Among 11 crystals of space group P2_1/c, we seek one whose density equals 6.31 g/cm³ within 0.20 g/cm³, evaluating the candidates one after another with PBEsol in VASP 6.6.1. The following table collects the mean atomic mass, which is known in advance for all candidates.

```
candidate  mean atomic mass (u)
SnO2                         50
YScAl2O6                     28
CdSb4                       120
YNbO4                        41
FeSbS                        70
HfS2                         81
NaCO2                        17
K2TiCl6                      38
CaLa2HfO6                    59
CrPbO4                       54
PdPtSe2S2                    87
```

The choice of candidates was guided by earlier results for crystals of space group P2_1/c, in which a higher mean atomic mass mostly came with a higher density.

For the first candidate, PdPtSe2S2, the calculation gives 6.93 g/cm³. With the result too high, the search moves to HfS2, whose mean atomic mass of 81 u is lower, and obtains 6.93 g/cm³. The value exceeds the target, so the next candidate has a lower mean atomic mass. This is CaLa2HfO6, with 59 u, and it gives 6.94 g/cm³. The result for CaLa2HfO6 runs against the rule of thumb and away from the target, indicating that the mean atomic mass does not fully determine it. The search proceeds. To bring the result down, we choose a crystal with a lower mean atomic mass, SnO2 at 50 u, which gives 5.99 g/cm³. Following a linear estimate of about 53 u for the mean atomic mass, we choose CrPbO4, the closest remaining candidate at 54 u, and obtain 6.19 g/cm³. Its value matches the target of 6.31 g/cm³ within the tolerance, so this crystal is the one the search was looking for.